A density of 5.57 g/cm³ is wanted, within 0.50 g/cm³. The candidates are 10 crystals of space group R-3m. Each is calculated in turn, with MACE-MPA-0 in MACE.

The mean atomic mass is already known for each candidate. It is listed below.

```
candidate,mean atomic mass (u)
ZrCdN2,58
ZnPb6S7,109
Zn4CdNiAu2,103
Pd2Pt3,160
TaW,182
ErNbC2,71
SiC,20
SnPbTe2,145
CrCuS2,45
Al3Ir,68
```

Earlier results are available for crystals of space group R-3m. They show that those with a higher mean atomic mass mostly have a higher density, and the candidates are chosen accordingly.

First, Al3Ir is calculated. The result is 7.46 g/cm³. Too high a value is found. Next comes CrCuS2, whose mean atomic mass is lower, at 45 u. The result is 4.00 g/cm³. By a linear estimate, a mean atomic mass of about 55 u is needed. The closest remaining candidate is ZrCdN2 (58 u). The result is 7.25 g/cm³. Among the untried candidates, none has a mean atomic mass between 45 u and 58 u. This interval is where the wanted crystal is expected, given the results so far and the search rule. The search is therefore ended without a hit. The closest value was 4.00 g/cm³, for CrCuS2.